To find where the lattice parameter a of CoNiPd2Ge4 (Pm) comes to 5.5273 Å, within 0.0010 Å, we vary the share of Ge replaced by Ga and calculate each setting with LDA in the unnamed plane-wave code. Only the settings 0, 6.25, 12.5 and 25 % are available for calculation.

A first calculation at 6.25 % yields 5.5163 Å. Too low. To find the direction, we add a run at 12.5 % and obtain 5.5241 Å. Still short of the target, we push on to 25 %, which returns 5.5275 Å. The value falls inside the tolerance around the target, which ends the search after three runs. Interpolating between the runs, exactly 5.5273 Å would fall at about 24.26 %.